The task is to pick out, from 12 crystals of three elements, one that has a band gap of 4.9 eV within 0.2 eV. We calculate the band gap for a single candidate at a time with HSE06, run in VASP 6.6.1. The structures used here were not relaxed with the same method but had been relaxed beforehand with PBEsol. We already know the mean atomic mass for all candidates, and it is listed below.

| candidate | structure | mean atomic mass (u) |
|---|---|---|
| NiSO4 | Cmcm | 25.8 |
| Na3TaS4 | P-43m | 47.3 |
| AlCuCl4 | P-42c | 38.7 |
| GeSnO4 | Pmn2_1 | 42.6 |
| ScGaO3 | R32 | 32.5 |
| GeSn3O8 | Immm | 46.4 |
| Cs4TiSe4 | P-43m | 99.5 |
| AlInP2 | R3m | 50.9 |
| Na8HfO6 | R-3 | 30.6 |
| Cu3AgO2 | R-3m | 55.1 |
| LiMgBi | half-Heusler | 80.1 |
| SrHF | half-Heusler | 35.9 |

For crystals of three elements, earlier results suggest that a higher mean atomic mass usually goes together with a smaller band gap. This gives us a useful hint about which candidate to try next. To get started, we calculate GeSnO4 and obtain 2.8 eV. That falls short of the target, so we move to a lower mean atomic mass and calculate NiSO4 (25.8 u). The result is 4.8 eV. That is close enough to 4.9 eV, which makes this crystal the one we wanted. We needed two runs to find it.